For WMoSeS3 (P3m1), the lattice parameter a depends on the share of S replaced by Bi. Runs with PET-OMat-S+D3(BJ) in UPET 0.3.1 find the share of S replaced by Bi that gives 3.1831 Å, within 0.0008 Å. Runs are possible only at 0, 3.7, 8.33 and 16.67 %.

First run at 0 %. Result: 3.1796 Å. Run 1 was at an end of the available range. The value was too low. The search continues on the one remaining side. Setting 8.33 % gives 3.1848 Å.

A straight line through the last two runs reaches the target at about 5.6 %. The nearest available setting is 3.7 %. It gives 3.1827 Å. This lies within the tolerance. The search is complete after three runs.